Finding a target maximum zone-centre phonon frequency without LO shift among crystals that contain sulfur

The aim is to find, among 15 crystals that contain sulfur, one with a maximum zone-centre phonon frequency without LO shift of 290 cm⁻¹, within 8 cm⁻¹. Candidates are calculated one by one with optB88-vdW in SIESTA 5.4.2. The table lists the volume per atom of every candidate, taken from earlier calculations.

```
candidate          volume per atom (Å³)
HfSeS (P3m1)                      23.97
TaCrS4 (P-6m2)                    18.18
Mg3Se2S (I-4m2)                   25.80
Ge2SeS (R-3m)                     22.36
Zn6Te2Se3S (P3m1)                 24.57
GaInS2 (R3m)                      25.05
AlAg2BS4 (I-4)                    19.29
HgS (wurtzite)                    27.01
WMoS4 (P-6m2)                     18.44
Cd3Se2S (I-4m2)                   28.40
GaInS2 (P-6m2)                    24.63
HfS2 (CdI2 type)                  22.15
CdS (wurtzite)                    26.02
ZnS (wurtzite)                    20.50
PtS (P4_2/mmc)                    19.20
```

Among crystals that contain sulfur, a larger volume per atom mostly goes with a lower maximum zone-centre phonon frequency without LO shift, according to earlier results. The search uses this.

First calculated: Cd3Se2S, at 255 cm⁻¹. Since the value is below the target, a candidate with a smaller volume per atom follows: CdS, at 26.02 Å³. Result: 290 cm⁻¹. This crystal meets the criterion, so no further candidates are checked.